Adjusting the biaxial strain in the (001) plane to reach a target volume per atom in SrS (rock salt)

In this example, the biaxial strain in the (001) plane is sought at which the volume per atom of SrS (rock salt) reaches 27.7 Å³, within 0.1 Å³. The question is answered by calculations with PBEsol in GPAW 26.7.0. It should be kept in mind that runs are possible at 0, +1.2, +2.4 and +3.6 % and at no other settings.

First, the calculation is run at +1.2 %, giving 27.2 Å³.

A value that is too low has been obtained. As stretching a crystal usually gives it more volume, the next run is made at +2.4 %. This run yields 27.8 Å³.

The required accuracy has been reached, and the search is finished with two runs.